Matching a target minimum direct gap within crystals that contain lutetium

The aim is to find, among 9 crystals that contain lutetium, a crystal with a minimum direct gap of 0.571 eV, to within 0.080 eV. Each candidate is calculated in turn with PBE in VASP.

Known volumes per atom from earlier calculations, one per candidate:

| candidate | structure | volume per atom (Å³) |
|---|---|---|
| LuScIn2O6 | P-3m1 | 13.7 |
| LuScAlInO6 | R3 | 12.9 |
| LuYO3 | cubic perovskite | 14.6 |
| LuNbPb2O6 | P4/mmm | 14.7 |
| Cs2LaLuS4 | C2/m | 30.6 |
| LaLu2NbO7 | Cmcm | 13.3 |
| LuBi2BrO4 | P4/mmm | 17.5 |
| LuYGa2O6 | I-42m | 11.1 |
| LuScO3 | Pnma | 12.3 |

For crystals that contain lutetium, earlier results show volume per atom and minimum direct gap mostly moving in opposite directions: a larger volume per atom usually means a smaller minimum direct gap. I pick candidates accordingly.

1. I start with LuYO3, which gives 1.842 eV.
2. The result is above the target. Next is LuNbPb2O6, whose volume per atom is larger at 14.7 Å³. It gives 0.622 eV.

The result is close enough to 0.571 eV. I take this crystal as the answer.